Runs with PBEsol in the unnamed plane-wave code were used to locate the pressure at which the density of BaSrZrHfO6 (Pmmm) equals 7.170 g/cm³ to within 0.020 g/cm³. Only 0, 2.5, 5, 7.5 and 10 GPa are available as settings for the runs.

I started at 0 GPa, which gives 6.894 g/cm³. So far the value is too low. The next setting follows from the fact that pressure raises the density, which points to 2.5 GPa. Its result is 6.995 g/cm³. The straight line through the two most recent points crosses the target at about 6.8 GPa. Running at 7.5 GPa, the nearest option, gives 7.183 g/cm³. That meets the target within the tolerance, and the search ends there.